This entry searches 15 crystals with the wurtzite structure for one whose maximum zone-centre phonon frequency without LO shift is 627 cm⁻¹ to within 20 cm⁻¹. Candidates are calculated one after another with PBEsol, using the unnamed plane-wave code. The table below lists the volume per atom for each candidate, taken from earlier calculations.

```
candidate  volume per atom (Å³)
AlN                       10.46
ZnS                       19.22
MnO                       13.25
CuO                       10.96
GaN                       11.37
HgSe                      28.86
BN                         5.88
AcN                       24.24
TaN                       12.77
GaAs                      22.64
NbN                       12.88
GaSb                      28.50
AlSb                      29.16
GaP                       20.10
HgTe                      34.52
```

Earlier results for crystals with the wurtzite structure point to a tendency for the maximum zone-centre phonon frequency without LO shift to be lower when the volume per atom is larger, and the search makes use of this. The calculation for GaSb, the first candidate, yields a maximum zone-centre phonon frequency without LO shift of 221 cm⁻¹. That is too low, so a crystal with a smaller volume per atom is chosen next: NbN, whose volume per atom is 12.88 Å³. It gives 636 cm⁻¹. The value is close enough to the target of 627 cm⁻¹, so the search ends with this crystal.